This search looks for the biaxial strain in the (0001) plane at which GaInP2 (P3m1) reaches a mean nearest-neighbour distance of 2.429 Å, within 0.002 Å. I ran the calculations with PET-OMat-S in UPET. Only the settings -1.6, -0.8, 0, +0.8 and +1.6 % are open to me for calculations.

At 0 %, the first result was 2.437 Å. So far the result is too high. It is known that stretching a crystal usually moves its atoms apart. On that basis I continued with −1.6 %, which gave 2.421 Å. The linear estimate from the two latest runs is −0.80 %. Taking the nearest setting, −0.8 %, I obtained 2.429 Å. The result lies within the tolerance of the target, so no further runs are needed.

The following table gives each run I performed, in the order in which it was done.

```
strain (%)  mean nearest-neighbour distance (Å)
0                                         2.437
−1.6                                      2.421
−0.8                                      2.429
```